At what pressure does the density of states near the Fermi level of ZrTi (CsCl type) reach 1.795 states/eV per atom, within 0.030 states/eV per atom? Calculations with LDA in ABINIT answer this. The geometries used here come from an earlier relaxation with PBE. No setting other than 0, 5, 10 and 15 GPa is open for a run.

The search starts at 0 GPa. The result there is 2.171 states/eV per atom.

The search began at the end of the range. That first value was too high. So the remaining settings all lie on one side. Next comes 10 GPa, which gives 1.805 states/eV per atom.

The search ends here, after two runs. The result is within the tolerance.